# A search over crystals of space group R3m for a target maximum zone-centre phonon frequency without LO shift

Here is the question. Which of these 11 crystals of space group R3m has a maximum zone-centre phonon frequency without LO shift of 711.5 cm⁻¹, within 20.0 cm⁻¹? We calculate the maximum zone-centre phonon frequency without LO shift one candidate at a time, with SevenNet-l3i5 in SevenNet. First, the known values. Earlier calculations give each candidate's mean nearest-neighbour distance, as listed here.

\begin{tabular}{lr}
\hline
candidate & mean nearest-neighbour distance (Å) \\
\hline
Ga2CO & 1.9766 \\
Al2GaB2N5 & 1.7091 \\
MnFeAs2O6 & 1.8690 \\
Ti2VMo2N5 & 2.0945 \\
Al5SbAs3P & 2.4771 \\
AlCuO2 & 1.8425 \\
LiSbSeO & 2.4631 \\
YBiTeSe & 3.0159 \\
MgHg3Se2S2 & 2.6136 \\
AlGa6As4P3 & 2.4228 \\
Zn3Cd2Te2S3 & 2.4806 \\
\hline
\end{tabular}

We can lean on earlier results for crystals of space group R3m. In those, the maximum zone-centre phonon frequency without LO shift is mostly lower where the mean nearest-neighbour distance is larger. So we pick candidates with that in mind.

We calculate Zn3Cd2Te2S3 first and get 305.2 cm⁻¹. Too low. We move to MnFeAs2O6, whose mean nearest-neighbour distance is smaller at 1.8690 Å. That gives 717.0 cm⁻¹. This is close enough to 711.5 cm⁻¹. So this crystal is the one we wanted.